**Looking through crystals of space group Pmm2 for a crystal with a given minimum optical phonon frequency**

Which of 13 crystals of space group Pmm2 has a minimum optical phonon frequency of 98.6 cm⁻¹, within 3.0 cm⁻¹? We calculate the minimum optical phonon frequency one candidate at a time with PET-OMat-S in UPET 0.3.1. For each candidate, the bulk modulus is known from earlier calculations and appears below.

```
candidate     bulk modulus (GPa)
Ru12WMo3                   251.3
Nb4Zn3Al6Si3               129.3
VNi2Si                     194.6
MnFe2Pd8Pt                 151.8
MnFeNi5Ru                  171.0
NiPd2Pt                    185.4
TaWMo2P4                   210.8
Nb3Co2NiRu6                238.6
SiSn2Pb                     37.8
MnIrB4                     276.7
TiAlAg6                     96.6
Ta5NbPtIr                  215.9
Cu5PdSn2                   109.4
```

Earlier results give us a hint for crystals of space group Pmm2. Those whose bulk modulus is higher mostly have a minimum optical phonon frequency that is higher, so we pick candidates with that in mind.

The search begins with MnFeNi5Ru, which gives 138.9 cm⁻¹.

We need to come down, so we try a lower bulk modulus: TiAlAg6 at 96.6 GPa, which gives 58.0 cm⁻¹.

Linear estimate from the last two results: a bulk modulus of about 133.9 GPa. The nearest remaining candidate is Nb4Zn3Al6Si3, with 129.3 GPa, and it gives 98.4 cm⁻¹.

That meets the target of 98.6 cm⁻¹, and this crystal is the one we were after.